Calculations with r2SCAN in VASP 6.6.1 are used to identify, among 9 crystals that contain scandium, a crystal with a band gap of 4.80 eV, within 0.20 eV. Candidates are taken one at a time. The table below lists the mean nearest-neighbour distance of each candidate as obtained in earlier calculations.

| candidate | structure | mean nearest-neighbour distance (Å) |
|---|---|---|
| YSc2Al2N5 | C2/m | 2.13 |
| MgScNO | P4/mmm | 2.19 |
| YSc2N3 | P2/m | 2.30 |
| ScTaS2 | P-6m2 | 2.50 |
| Sc3TaO7 | C222_1 | 2.02 |
| Sc3InN4 | P-43m | 2.12 |
| ScTi7 | P-6m2 | 2.89 |
| LuScTa2O8 | P2 | 1.96 |
| ScGaGeO | R-3m | 2.18 |

In selecting candidates, use was made of the observation that crystals that contain scandium with a larger mean nearest-neighbour distance mostly have a smaller band gap, according to earlier results.

1. Starting with ScTaS2, the calculated value is 0.00 eV.
2. To raise the result, a candidate with a smaller mean nearest-neighbour distance is selected: Sc3TaO7 (2.02 Å), giving 3.91 eV.
3. The value falls short of the target. The next candidate therefore has a smaller mean nearest-neighbour distance: LuScTa2O8, at 1.96 Å, which gives 4.69 eV.

This crystal is therefore the one sought.